Minimum optical phonon frequency of TiAl (P4/mmm) as a function of pressure

For TiAl (P4/mmm), which pressure gives a minimum optical phonon frequency of 300.30 cm⁻¹? Within 3.00 cm⁻¹ is close enough. Calculations with PBEsol in the unnamed code will tell. We can only run the calculations at 0, 5, 10, 15 and 20 GPa.

To begin, we take 0 GPa. This yields 270.41 cm⁻¹. The first setting was the outermost one available. Its value was too low. So the remaining choices all lie on one side. We try 5 GPa next and obtain 285.05 cm⁻¹. A linear estimate from the last two points puts the target near 10.2 GPa. We run at 10 GPa, the closest setting on offer, and get 298.22 cm⁻¹. This is within the tolerance, so the search ends.